Among 12 crystals that contain arsenic, the one with an effective electron mass of 0.548 mₑ, within 0.020 mₑ, is sought. The effective electron mass is calculated for one candidate at a time with PBE in GPAW. The geometries were not relaxed in these calculations but had been optimized earlier with PBEsol. Values of minimum direct gap from earlier calculations are given below for all candidates.

```
candidate,minimum direct gap (eV)
Ga3SbAsP (Cm),0.452
ScAlAs2 (P-4m2),1.289
AlAsO4 (P3_221),4.157
AlIn2AsP2 (I-4m2),0.938
Tl3AsS3 (R3m),0.770
LiAsO3 (R-3),3.916
Al2AsP (F-43m),1.414
MgAs2O6 (P4_2/mnm),0.738
Ga8SbAs6P (Pmm2),0.423
Al3InSb2As2 (Pmm2),0.450
Ga5As3P2 (Imm2),1.037
Al3InSbAs3 (Ima2),0.636
```

Candidates were chosen with reference to earlier results for crystals that contain arsenic, which show that a larger minimum direct gap mostly goes with a larger effective electron mass. Starting with MgAs2O6, a value of 0.274 mₑ is obtained. With the result below the target, Al2AsP is selected next for its larger minimum direct gap of 1.414 eV. This yields 0.318 mₑ. A crystal with a larger minimum direct gap is required because the result lies below the target. LiAsO3, with a minimum direct gap of 3.916 eV, is calculated next and gives 0.537 mₑ. This is within the tolerance of the target, 0.548 mₑ, and this crystal is therefore identified as the one sought. The search ended after three runs.